## Screening crystals that contain tantalum for a set maximum zone-centre phonon frequency without LO shift

The task: find, among 12 crystals that contain tantalum, a crystal whose maximum zone-centre phonon frequency without LO shift comes within 8 cm⁻¹ of 696 cm⁻¹. MACE computes one candidate after the other with MACE-MPA-0+D3(BJ).

Earlier work has calculated the mean nearest-neighbour distance for all candidates. The table lists them.

\begin{tabular}{lrr}
\hline
candidate & structure & mean nearest-neighbour distance (Å) \\
\hline
YTaO4 & C2/m & 1.9827 \\
TaNbTl2O6 & P4/mmm & 2.2033 \\
Na2TaNbO6 & P4/mmm & 2.1498 \\
TaNbAl2O8 & P2 & 1.9048 \\
Sr2TaBiO6 & P2\_1/c & 2.1429 \\
TaNb2P3 & Cm & 2.4864 \\
LaScTa2O8 & Cm & 1.9907 \\
Na2TaNbO6 & R3 & 2.0185 \\
YTaO4 & P2\_1 & 2.0441 \\
YTaO4 & P2\_1/c & 2.0084 \\
LuScTa2O8 & P2 & 1.9665 \\
Sr2TaBiO6 & C2/m & 2.1360 \\
\hline
\end{tabular}

Among crystals that contain tantalum, a larger mean nearest-neighbour distance mostly goes with a lower maximum zone-centre phonon frequency without LO shift, according to earlier results. The search uses this to pick its next candidate.

TaNb2P3 goes first, with a maximum zone-centre phonon frequency without LO shift of 346 cm⁻¹. Too low. We turn to Sr2TaBiO6 (C2/m), whose mean nearest-neighbour distance is smaller at 2.1360 Å, and obtain 721 cm⁻¹. The last two results, joined by a straight line, suggest a mean nearest-neighbour distance of about 2.1594 Å. Among those left, Na2TaNbO6 (P4/mmm) (2.1498 Å) fits best. Its result is 905 cm⁻¹. The value for Na2TaNbO6 (P4/mmm) moves the wrong way. Other factors besides the mean nearest-neighbour distance are at work, so we keep searching. Since the value lies above the target, we choose TaNbTl2O6 for its larger mean nearest-neighbour distance, 2.2033 Å. Its result is 692 cm⁻¹. This crystal fits the target, and the search finishes after four runs.